Target: a band gap of 0.15 eV for KMnBr3 (cubic perovskite), within 0.06 eV. The setting varied is uniaxial strain along y, and each run uses PBEsol in the unnamed plane-wave code. Calculations are restricted to -5.92, -2.77, -1.45 and 0 %, with no values in between.

A first run at 0 % yields 0.60 eV.

The search began at one end of the range, where the value came out too high. Moving to the only side left, -2.77 % gives 0.31 eV.

Not yet far enough, so the search continues to -5.92 %, which gives 0.00 eV.

No available setting gives 0.15 eV within the tolerance. The neighbouring settings -5.92 % and -2.77 % bracket it, and -5.92 % is the closer, with 0.00 eV. On a straight line between them, the target is reached at about -4.4 %.